Solving for the thickness of a film with (100) faces at which WO3 (P4/ncc) reaches a target band gap

The target is a band gap of 1.031 eV for WO3 (P4/ncc), within 0.070 eV. The setting to vary is the thickness of a film with (100) faces. Each run uses PBEsol in VASP. We can run the calculation at 5.3, 7.9, 10.5 and 13.2 Å, and at no other setting.

First run: at 10.5 Å, the value is 1.447 eV.

This is too high. One run does not show which way to go. A second run at 5.3 Å gives 2.542 eV.

The step made things worse. We go the other way, to 13.2 Å. This gives 1.069 eV.

The target of 1.031 eV is met within the tolerance. The search stops here.

Below is the complete list of runs, in the order in which they were done.

```
thickness (Å)  band gap (eV)
10.5                   1.447
5.3                    2.542
13.2                   1.069
```